I tried to determine the biaxial strain in the (100) plane at which W2MoO9 (Cmmm) reaches a strain normal to the plane of 1.1 %, allowing a deviation of 0.1 %. All runs were done with MACE-MPA-0 in MACE 0.3.16. I could only run the calculations at -3, -1.5, +1.5 and +3 %.

I began with a run at +1.5 %, which gave -0.5 %. The value so far was too low. Since a crystal that is stretched in a plane usually gets thinner across it, I moved to -1.5 %, which gave 0.5 %. I drew a straight line through my last two results, which crosses the target near -3.3 %. The nearest setting available was -3 %, giving 1.1 %. Because this result is within the tolerance of the target, I did not need any further runs.